Selection of crystals of three elements with a given effective electron mass

We search 11 crystals of three elements for an effective electron mass of 0.409 mₑ, within 0.020 mₑ, calculating one candidate at a time with PBEsol in VASP 6.6.1. The geometries were taken from an earlier relaxation with PBE. For each candidate, the band gap from earlier calculations is given in the table.

```
candidate          band gap (eV)
CsSrI3 (P1)                 3.54
CdPbS2 (P3m1)               1.17
Ge2CO6 (C222)               2.96
HfSn3O8 (C2/m)              1.64
Rb2WO4 (spinel)             4.29
NaBiO2 (P2_1/m)             1.41
Hf2GeO6 (C2)                4.29
Zr2Pb3O7 (I4/mmm)           2.01
MgCd3O4 (P-43m)             0.38
Ge5SnN8 (I-4)               1.00
KCO2 (Pbam)                 2.71
```

For crystals of three elements, earlier results indicate that the effective electron mass is mostly larger where the band gap is larger. The choice of candidates follows this.

We start with KCO2, which gives 1.425 mₑ. Being above the target, this calls for a smaller band gap. MgCd3O4, at 0.38 eV, gives 0.098 mₑ. Joining the last two results by a straight line gives about 0.93 eV as the band gap for the target. Ge5SnN8, with 1.00 eV, is nearest among those left and gives 0.154 mₑ. This is too low, so a crystal with a larger band gap is next: Zr2Pb3O7, with a band gap of 2.01 eV. It gives 0.408 mₑ. The crystal matches the target value 0.409 mₑ within the tolerance, which ends the search.